Finding the biaxial strain in the (0001) plane that gives SiC (P6_3mc) a target maximum zone-centre phonon frequency without LO shift

The aim of this search is to find the biaxial strain in the (0001) plane at which the maximum zone-centre phonon frequency without LO shift of SiC (P6_3mc) reaches 786.1 cm⁻¹, within 2.0 cm⁻¹. Each run is a non-SCC DFTB calculation in DFTB+ 25.1. Calculations are possible at 0, +0.75, +1.5 and +2.25 %. Settings in between these values are not covered.

The first run, at 0 %, gives 800.3 cm⁻¹. With the first run at the edge of the available settings already too high, the search can only continue in one direction. It proceeds to +0.75 %, where the result is 786.9 cm⁻¹. The search is complete after two runs, because this value is within the tolerance.